For Mo3Te2Se3S (single layer), the biaxial strain in its plane giving a band gap of 1.314 eV within 0.005 eV is sought through PBEsol calculations in GPAW. Within this study, simulations are restricted to -0.5, 0, +0.5 and +1 %.

Starting from 0 %, the result is 1.408 eV. Above target after one run, the search continues at +0.5 %, with a result of 1.361 eV. Next comes +1 %, the setting closest to the linear estimate of about +1.00 %. It gives 1.315 eV. Since this matches the target of 1.314 eV within the tolerance, no further runs are needed.